At which biaxial strain in the (0001) plane does the mean nearest-neighbour distance of Li2ZrWO6 (R3) reach 1.9417 Å, within 0.0010 Å? Calculations with PBEsol in Quantum ESPRESSO 7.5 answer this. Each candidate setting must come from this list: -1.5, -1, -0.5 and 0 %.

We start at 0 % and obtain 1.9510 Å. The current value is too high. It is known that stretching a crystal usually moves its atoms apart, so the search shifts to −0.5 % and finds 1.9445 Å. The last step went the right way but not far enough, so we move on to −1 %. It gives 1.9381 Å. Neither −1 % nor −0.5 % hits the target within the tolerance, although these neighbouring settings bracket 1.9417 Å. The closest result belongs to −0.5 %, at 1.9445 Å. Drawing a straight line between the two gives an estimate of about −0.72 % for where the target lies.